At which biaxial strain in the (0001) plane does the minimum direct gap of Si9Ge (R3m) come to 0.640 eV, within 0.050 eV? The question is addressed by calculations with PBEsol, carried out in SIESTA. The calculations start from structures previously relaxed with LDA. Calculations are available only at -1.5, 0, +1.5 and +3 %, so the question can be answered only for these settings.

The first run, at 0 %, gives 1.404 eV. Because the value exceeds the target and one run gives no direction, the next calculation is made at +3 %, with the result 0.654 eV. Since the target of 0.640 eV is met within the tolerance, the search stops here.